This section seeks the strain along [0001] under uniaxial stress that brings the maximum zone-centre phonon frequency without LO shift of AlGaO3 (R3c) to 690 cm⁻¹ within 1 cm⁻¹, using a series of SevenNet-l3i5 calculations in SevenNet 0.13.0. The set of settings at which calculations were possible is limited to -3, -2, -1 and 0 %.

A first run is made at 0 %, giving 684 cm⁻¹.

A value that is too low at an extreme setting leaves only one direction open. Accordingly, -1 % was examined next, and it gave 690 cm⁻¹. Since this agrees with the target of 690 cm⁻¹ to within the tolerance, the search concludes after two runs.